This search determines the biaxial strain in the (001) plane that brings the density of Zr3PbO4F6 (Fm-3m) to 6.33 g/cm³, within 0.01 g/cm³. Calculations use CHGNet 0.3.0 and are performed in the chgnet package. Runs are available only at the following settings: -1.5, -0.75, 0, +0.75 and +1.5 %.

First run: setting 0 %, result 6.41 g/cm³. The current result is too high. It is known that stretching a crystal usually lowers its density. Accordingly, +1.5 % is chosen next. Result: 6.33 g/cm³. This is within the tolerance, and the search ends.